Calculations with B3LYP in PySCF 2.15.1 are used to find which of 12 crystals that contain gallium has a band gap of 1.852 eV, within 0.100 eV. They are made for one candidate at a time. The geometry of each crystal comes from an earlier relaxation with PBEsol, which is a different method from the one used here.

The table below gives the mean atomic mass of each candidate, which is known beforehand.

| candidate | structure | mean atomic mass (u) |
|---|---|---|
| Ga2InAs3 | P3m1 | 79.84 |
| GaP | wurtzite | 50.35 |
| GaN | wurtzite | 41.87 |
| AlGa2As3 | P3m1 | 65.20 |
| ScAl2GaN4 | P4mm | 28.08 |
| NbGaO4 | P-4m2 | 37.77 |
| Ga3SbAsP | P3m1 | 72.80 |
| ScAl2GaN4 | P-42m | 28.08 |
| Ga2AsP | P-4m2 | 61.34 |
| AlGaIn2N4 | P-42m | 47.80 |
| AlGaIn2As4 | P-42m | 78.25 |
| AlGaIn2Sb4 | P-42m | 101.67 |

Among crystals that contain gallium, a higher mean atomic mass has mostly gone together with a smaller band gap in earlier results, and the search makes use of this.

1. We begin with Ga2AsP and obtain 2.210 eV.
2. Since the value is too high, the next candidate is AlGa2As3, with a higher mean atomic mass of 65.20 u. Its result is 1.895 eV.

Since the result is within the tolerance, the search has found its crystal.